The question is at which strain along [11-20] under uniaxial stress the volume per atom of W2MoC3 (P-6m2) reaches 10.54 Å³, within 0.01 Å³, and PBE calculations in Quantum ESPRESSO are used to find it. Runs are only possible at -1, 0, +1 and +2 %, so the answer has to come from one of those settings.

The first run, at +2 %, gives 10.60 Å³.
Because stretching a crystal usually gives it more volume, a result that is too high points toward +1 %. Running that setting gives 10.54 Å³.
This is close enough to the target of 10.54 Å³, and the search ends after two runs.